To establish the share of Mo replaced by W that gives TaMoN2 (P-6) a formation energy of -0.779 eV/atom (tolerance 0.003 eV/atom), a series of PET-OMat-S calculations was performed with UPET 0.3.1. Runs are available at 0, 33.3, 66.7 and 100 % and at no other settings.

We began at 66.7 %, which yielded -0.784 eV/atom.

The result lies below the target. To establish the trend, a second point was calculated at 0 %, giving -0.811 eV/atom.

The last step moved in the wrong direction, so the next calculation was made on the other side, at 100 %. It gave -0.770 eV/atom.

Although the target of -0.779 eV/atom is bracketed by the results for 66.7 % and 100 %, two neighbouring settings, neither lies within the tolerance, so the search stops without a match. The closest result is -0.784 eV/atom, obtained with 66.7 %. Interpolating linearly, the target would be reached at roughly 79 %.